A wanted minimum direct gap among crystals that contain arsenic

For 14 crystals that contain arsenic, a minimum direct gap of 1.185 eV is sought, within 0.070 eV. One candidate at a time is calculated, using GLLB-SC in GPAW 26.7.0. Before these calculations, the structures had been relaxed with r2SCAN.

The mean atomic mass is already known for each candidate. It is listed below.

| candidate | structure | mean atomic mass (u) |
|---|---|---|
| Al3GaAs2P2 | Pm | 45 |
| B4SbAsP2 | Pmm2 | 38 |
| BaSrCd4As4 | P-3m1 | 97 |
| Ga2InAs3 | Cmc2_1 | 80 |
| ZnSiAsP | Cc | 50 |
| Y4AsClO4 | P2/m | 53 |
| ScAlGaInAs4 | Pm | 70 |
| B3As2P | Imm2 | 36 |
| AlGa2As3 | Imm2 | 65 |
| Al2InAs2P | I-4m2 | 58 |
| AlIn2As3 | I-4m2 | 80 |
| Ga3AlAs4 | P-43m | 67 |
| Cd2As3I | C2/c | 96 |
| GaAs | zinc blende | 72 |

The choice is guided by earlier results for crystals that contain arsenic. In these, a higher mean atomic mass mostly went with a smaller minimum direct gap. A first calculation is made for ZnSiAsP. It gives 2.014 eV. The value is too high. The next candidate, GaAs, has a higher mean atomic mass (72 u). For it, 0.979 eV is obtained. From a straight line through the last two results, about 68 u is expected for the mean atomic mass. Ga3AlAs4 is nearest among those left, with 67 u. It gives 1.470 eV. By a linear estimate, a mean atomic mass of about 70 u is needed. The closest remaining candidate is ScAlGaInAs4 (70 u). The result is 1.214 eV. The target of 1.185 eV is met by this crystal. The search stops here.